**Screening crystals of space group P-43m by maximum zone-centre phonon frequency without LO shift**

The aim is to find, among 11 crystals of space group P-43m, a crystal whose maximum zone-centre phonon frequency without LO shift is 641.46 cm⁻¹ within 20.00 cm⁻¹. We use r2SCAN in GPAW and calculate one candidate at a time. From earlier calculations, the candidates have the following volumes per atom.

\begin{tabular}{lr}
\hline
candidate & volume per atom (Å³) \\
\hline
Si7Sn & 21.8 \\
CdHg3Se4 & 29.5 \\
SnC7 & 8.1 \\
Ga3InAs4 & 24.2 \\
Si3Ge5 & 21.8 \\
Cu4ICl3 & 21.4 \\
SiGe7 & 22.5 \\
AlB3As4 & 16.0 \\
TaCu3Se4 & 22.9 \\
TaCu3Te4 & 26.5 \\
Al3InAs4 & 24.2 \\
\hline
\end{tabular}

In earlier results for crystals of space group P-43m, a larger volume per atom usually came with a lower maximum zone-centre phonon frequency without LO shift. The search makes use of this. We start with SnC7, which gives 1196.82 cm⁻¹. Since the value is too high, we move to Cu4ICl3, which has a larger volume per atom (21.4 Å³). The result is 226.06 cm⁻¹. From the last two results, a linear estimate suggests a volume per atom of about 15.7 Å³. We take AlB3As4, the nearest remaining crystal at 16.0 Å³, and get 646.00 cm⁻¹. So this is the crystal that matches the target of 641.46 cm⁻¹, and the search ends.